At which biaxial strain in the (100) plane does the mean nearest-neighbour distance of Hf2TiNbN4 (Pmmm) reach 2.205 Å, within 0.002 Å? Runs with PET-OMat-S in UPET answer this. Runs are restricted to -2, -1, 0, +1 and +2 %, and the search is confined to these settings.

At 0 %, the first calculation gives 2.201 Å. It is known that stretching a crystal usually moves its atoms apart. Because the current value is too low, the next run used +2 % and obtained 2.209 Å. Drawing a straight line through the last two results puts the target near +1.0 %. The run at +1 %, the nearest setting, gives 2.205 Å. This is within the tolerance. The search is complete after three runs.